The task is to find the strain along [001] under uniaxial stress at which BaSrHf2O6 (P4/mmm) has a density of 7.852 g/cm³, to within 0.009 g/cm³. Each run uses SevenNet-l3i5 in SevenNet 0.13.0. Runs can only be done at -2, -1, 0, +1 and +2 %. Nothing in between is available.

We start at 0 % and obtain 7.754 g/cm³.

So far the result is too low. It is known that stretching a crystal usually lowers its density. This points to −1 % as the next setting, and it gives 7.802 g/cm³.

A straight line through the two latest runs crosses the target at about −2.0 %. The run at −2 %, nearest to this, gives 7.849 g/cm³.

This meets the tolerance, which ends the search after three runs.